# Share of Ta replaced by Nb as a control on the formation energy of TaSi2 (P6_222)

This search looks for the share of Ta replaced by Nb that brings the formation energy of TaSi2 (P6_222) to -0.56 eV/atom within 0.01 eV/atom. All runs use PBE in Quantum ESPRESSO. The available settings were limited to 0, 33.3, 66.7 and 100 %.

The search begins at 33.3 %, with a result of -0.50 eV/atom.
The result lies above the target. To find out which way to move, the next run is made at 0 %, which gives -0.48 eV/atom.
Reversing direction, the next run is made at 100 % and gives -0.56 eV/atom.
That result lies close enough to -0.56 eV/atom, so no further run is needed.